**Crystals of space group Cm: crystal with a given effective hole mass**

Of 10 crystals of space group Cm, one with an effective hole mass of 0.54 mₑ, within 0.02 mₑ, is sought. Each candidate is calculated in turn with LDA in SIESTA. The crystal structures were relaxed beforehand with PBE+D3(BJ).

The table lists the minimum direct gap of each candidate as obtained in earlier calculations.

| candidate | minimum direct gap (eV) |
|---|---|
| Sc2BiSbTe2Se4 | 0.452 |
| Ga2In2Se3S | 0.417 |
| W2MoSe3S3 | 1.493 |
| Ga5InTe5Se | 0.469 |
| Mo3SeS5 | 1.307 |
| W4Se5S3 | 1.329 |
| In4TeSeS2 | 0.337 |
| Ga5InSe4S2 | 0.723 |
| ZrHfSeS3 | 0.508 |
| WMo3Se4S4 | 1.323 |

In earlier results for crystals of space group Cm, the effective hole mass is mostly larger where the minimum direct gap is larger. This is used to select among the candidates.

First, W2MoSe3S3. Result: 0.75 mₑ. Too high. Next candidate, smaller in minimum direct gap: Mo3SeS5 (1.307 eV), with 0.71 mₑ. Linear estimate from the last two results: minimum direct gap about 0.517 eV. Closest remaining candidate: ZrHfSeS3, at 0.508 eV. Result: 0.54 mₑ. This crystal is the one sought, and the search ends.